Among 11 crystals of two elements, we look for one whose minimum direct gap equals 1.210 eV, within 0.100 eV, calculating one candidate after another with BEEF-vdW in VASP 6.6.1.

The table below collects the mean nearest-neighbour distance of the candidates from earlier calculations.

| candidate | structure | mean nearest-neighbour distance (Å) |
|---|---|---|
| GaN | wurtzite | 1.974 |
| InO | I4/mmm | 2.236 |
| GaO | I4/mmm | 2.044 |
| CdS | P4_2/mnm | 2.556 |
| SnO2 | rutile | 2.097 |
| MoTe2 | P6_3/mmc | 2.747 |
| TiO2 | I4_1/amd | 1.954 |
| BeTe | zinc blende | 2.463 |
| SiO2 | I-42d | 1.625 |
| TiO2 | rutile | 1.966 |
| SnO2 | I-42d | 1.977 |

The search draws on earlier results for crystals of two elements, which show that a larger mean nearest-neighbour distance mostly comes with a smaller minimum direct gap. The first candidate is SnO2 (I-42d), with a minimum direct gap of 2.220 eV. This is too high, so the next candidate has a larger mean nearest-neighbour distance: InO, at 2.236 Å. It gives 0.332 eV. A straight line through the last two results puts the target at a mean nearest-neighbour distance of about 2.116 Å. Of the remaining candidates, SnO2 (rutile) comes nearest (2.097 Å) and gives 0.637 eV. The result lies below the target. We move to a smaller mean nearest-neighbour distance and take GaO (2.044 Å), which yields 1.227 eV. This meets the target of 1.210 eV, and the search stops after four runs.